The task is to find which of 11 films that contain silver has an ionisation energy of 5.051 eV, within 0.050 eV. The ionisation energy is calculated for one candidate at a time with r2SCAN in the unnamed code. A prior relaxation with PBEsol provided the crystal structures for these calculations. For each candidate, the band gap is already known from earlier calculations:

```
candidate          crystal structure    film  band gap (eV)
Na2Ag3Cl5(010)                  C2/m   5.9 Å          2.572
In2Ag3BiO6(010)                 C2/m  10.2 Å          1.836
Ag2O(111)                      Pn-3m  10.9 Å          0.625
Ag2Te(010)                    P2_1/c   4.4 Å          0.517
LiTa2AgTe6(010)                 C2/m   7.3 Å          0.172
InAgSe2(100)                  P4/nmm   7.9 Å          0.183
In2CuAgS4(100)                   I-4  14.0 Å          1.109
In2AgAuO4(11-20)               P-6m2   6.6 Å          0.155
AlGaAg2As2I2(100)                 C2   6.1 Å          1.428
CsAg3S2(100)                    C2/m   7.3 Å          1.250
AlAgS2(11-20)                   P3m1  15.7 Å          1.996
```

Among films that contain silver, a larger band gap mostly goes with a higher ionisation energy, according to earlier results. This guides the choice of candidates.

1. The search starts with AlAgS2(11-20), which gives 6.003 eV.
2. The result lies above the target. Next is Ag2Te(010), whose band gap of 0.517 eV is smaller, and the calculation gives 4.357 eV.
3. The linear estimate from the last two results is a band gap of about 1.141 eV. The closest remaining candidate is In2CuAgS4(100), with 1.109 eV. It gives 5.239 eV.
4. Since the value is above the target, a crystal with a smaller band gap is chosen next. This is Ag2O(111), at 0.625 eV, and it gives 5.059 eV.

That is within the tolerance, which ends the search with this crystal.